Which of 16 crystals that contain tantalum has a density of 5.6 g/cm³, within 0.4 g/cm³? The density is calculated with MACE-MPA-0 in MACE, one candidate at a time.

Before any calculation, the mean atomic mass of every candidate is at hand:

```
candidate	mean atomic mass (u)
TaInB4 (Pmmm)	56.50
Hf3Ta2WN6 (P-6)	97.10
Na2TaNbO6 (Cm)	41.58
TaNb2 (I4/mmm)	122.25
Ta5VN3 (Cm)	110.86
Ta3SbS10 (P4mm)	70.37
TaNbCr2O8 (Imm2)	42.15
Ta3Co7Mo3 (R3m)	95.63
K2TaVO6 (P4mm)	40.61
TiTaNbVO8 (Pmm2)	41.72
TaBiSb2O10 (Pm)	56.67
ZrHf2TaO8 (Amm2)	63.10
LaMg2TaO6 (R-3)	46.45
Ba2TaOsO6 (P4/mmm)	74.18
Ta3Nb2P5 (Cm)	88.35
TaAlCo2 (P4/mmm)	81.45
```

For crystals that contain tantalum, the mean atomic mass and the density tend to rise together. Earlier results show that a higher mean atomic mass mostly means a higher density. The search follows that hint.

1. First up is K2TaVO6, with a result of 4.4 g/cm³.
2. That is too low, so the next candidate should have a higher mean atomic mass. The choice is LaMg2TaO6, whose mean atomic mass is 46.45 u. It gives 5.9 g/cm³.

It lies within the tolerance, so this is the crystal that was sought. The search took two runs.